# Setting the volume per atom of SrBi2O6 (P-31m) by biaxial strain in the (10-10) plane

For SrBi2O6 (P-31m), I searched for the biaxial strain in the (10-10) plane that gives a volume per atom of 16.313 Å³, within 0.040 Å³. The runs used r2SCAN+SOC in the unnamed plane-wave code. The runs are limited to 0, +1.5, +3 and +4.5 %.

I started at 0 %. That gives 16.023 Å³. The current value is too low. The relevant fact here is that stretching a crystal usually gives it more volume. Following it, the next setting is +3 %. That run gives 16.615 Å³.

Drawing a straight line through the last two points puts the target near +1.5 %. The nearest setting I can use is +1.5 %. It gives 16.315 Å³. This is close enough to 16.313 Å³. The search ends after three runs.